The minimum direct gap of MoTeSe (P6_3mc) is to be brought to 1.11 eV, within 0.01 eV, by adjusting the biaxial strain in the (0001) plane. Each setting is calculated with rev-vdW-DF2 using VASP. Calculations are available only at the following settings: 0, +0.5, +1 and +1.5 %.

A first calculation at 0 % gives 1.24 eV. The first run was made at a setting at one end of the range, and its value was too high, so only settings on one side remain. The next run therefore uses +0.5 %, which gives 1.20 eV. A linear estimate based on the last two runs gives about +1.62 %. Taking the nearest available setting, +1.5 %, the result is 1.11 eV. This value is acceptable, being within the tolerance, and the search concludes with three runs in all.